## Which of the crystals of space group P3m1 that contain carbon reaches a chosen elastic constant C13

We look among 11 crystals of space group P3m1 that contain carbon for one whose elastic constant C13 equals 61 GPa to within 5 GPa. Each candidate in turn receives a PET-OMat-S calculation in UPET 0.3.1. Previous calculations provide the formation energy of all candidates, and the following table summarizes them.

| candidate | formation energy (eV/atom) |
|---|---|
| HfWC | −0.45 |
| HfCrC | −0.29 |
| TiSnPbC | 0.47 |
| HfMoC | −0.46 |
| Nb4V2C3N3 | −0.71 |
| VSi4C5 | −0.12 |
| HfWCN | −0.69 |
| Ti2SiCN2 | −0.96 |
| Zr2TaSiC2 | −0.79 |
| Si4PbC5 | 0.25 |
| CrMoCN | −0.24 |

The choice of the next candidate follows a trend seen in earlier results for crystals of space group P3m1 that contain carbon: a higher formation energy mostly comes with a lower elastic constant C13. The first candidate is Ti2SiCN2, and its elastic constant C13 comes out as 116 GPa. The value lies above the target. We therefore choose HfMoC, with a higher formation energy of −0.46 eV/atom, and obtain 124 GPa. The rule of thumb fails for HfMoC, whose result lies further from the target. The formation energy therefore does not determine everything, and we carry on. We are above the target and move to VSi4C5, whose formation energy of −0.12 eV/atom is higher. This gives 78 GPa. Too high a value calls for a higher formation energy. With 0.25 eV/atom, Si4PbC5 fits, and its calculation yields 58 GPa. With this crystal the search reaches its goal. It takes four runs in all.